Task: among 12 crystals that contain scandium, find one with an elastic constant C13 of 116.2 GPa, within 3.0 GPa. Each candidate is calculated separately with SevenNet-l3i5 in SevenNet. The table below lists the volume per atom of every candidate, taken from earlier calculations.

```
candidate,structure,volume per atom (Å³)
LaScO3,P3m1,14.24
Sc4S3O3,R32,16.07
ScCdGe,P6_3mc,20.47
Sc2GaInS6,P-3m1,22.89
LuY2ScO6,P-6m2,14.36
Y4MgScFe2,R-3m,23.52
ScHf3Al12,P4mm,17.31
Sc2BN3,P-3m1,9.36
ScGaN2,P3m1,13.21
ScBN2,P3m1,10.10
YSc2GaN4,I4/mmm,12.05
CaSc2TiO6,R3,12.16
```

For crystals that contain scandium, the volume per atom and the elastic constant C13 mostly move in opposite directions in earlier results, with a larger volume per atom going with a lower elastic constant C13. The choice below follows this.

First, ScHf3Al12 is calculated, giving 71.6 GPa. With the value below the target, YSc2GaN4 is chosen for its smaller volume per atom of 12.05 Å³. It yields 128.4 GPa. Taking a straight line through the last two points, the target falls at a volume per atom of about 13.18 Å³. Nearest among the rest is ScGaN2 at 13.21 Å³, giving 114.1 GPa. The search among the candidates therefore ends with this crystal, whose result lies within the tolerance.